# Finding the biaxial strain in the (001) plane at which W2MoSi6 (C222) reaches a target in-plane stress

We determine at what biaxial strain in the (001) plane the in-plane stress of W2MoSi6 (C222) comes to 2.888 GPa within a tolerance of 0.400 GPa. The calculations are carried out with PBEsol in the unnamed code. Only the settings -1, -0.5, +0.5 and +1 % are admissible in the runs, which means that the search proceeds over these values alone.

The search opens with a run at -1 %, which gives -4.682 GPa.

As the current result is too low and more stretching needs more tensile stress, the search continues on the side this indicates, with +0.5 %. That run gives 2.148 GPa.

Moving on in the same direction, as the last step did not go far enough, we calculate at +1 % and obtain 4.177 GPa.

The target of 2.888 GPa is bracketed by the results for +0.5 % and +1 %, two neighbouring settings, but both remain outside the tolerance. Of the two, +0.5 % comes closest with 2.148 GPa. Linear interpolation suggests that the target would be met at about +0.68 %.

Below, the runs are listed one by one in the order in which they were made.

| strain (%) | in-plane stress (GPa) |
|---|---|
| -1 | -4.682 |
| 0.5 | 2.148 |
| 1 | 4.177 |